# Finding a suitable transverse speed of sound among crystals of space group P3m1 that contain oxygen

Among 11 crystals of space group P3m1 that contain oxygen, we search for one whose transverse speed of sound equals 3.81 km/s to within 0.07 km/s. Each candidate is calculated in turn with SevenNet-0 in SevenNet. Each candidate's volume per atom is known from earlier calculations. These values are shown below.

```json
[
  {"candidate": "ZnCdO2", "volume per atom (Å³)": 14.61},
  {"candidate": "AlCuO2", "volume per atom (Å³)": 11.30},
  {"candidate": "Zn2CuO3", "volume per atom (Å³)": 12.18},
  {"candidate": "MgZn2CdO4", "volume per atom (Å³)": 13.44},
  {"candidate": "ZrTiNbO6", "volume per atom (Å³)": 10.48},
  {"candidate": "CaCdH2Cl2O2", "volume per atom (Å³)": 16.44},
  {"candidate": "MgCd2CoO4", "volume per atom (Å³)": 14.55},
  {"candidate": "HfTiSO", "volume per atom (Å³)": 13.75},
  {"candidate": "CaZn2O3", "volume per atom (Å³)": 14.19},
  {"candidate": "MgZnCu2O4", "volume per atom (Å³)": 11.97},
  {"candidate": "MgNiO2", "volume per atom (Å³)": 9.50}
]
```

Among crystals of space group P3m1 that contain oxygen, a larger volume per atom has mostly gone together with a lower transverse speed of sound in earlier results, and the search makes use of this.

1. The first candidate is CaCdH2Cl2O2, and its transverse speed of sound comes out as 1.87 km/s.
2. Being below the target, this result leads us to ZrTiNbO6, which has a smaller volume per atom of 10.48 Å³. The calculation returns 3.82 km/s.

The search thus ends with this crystal, which matches the target of 3.81 km/s within the tolerance. In total it took two runs.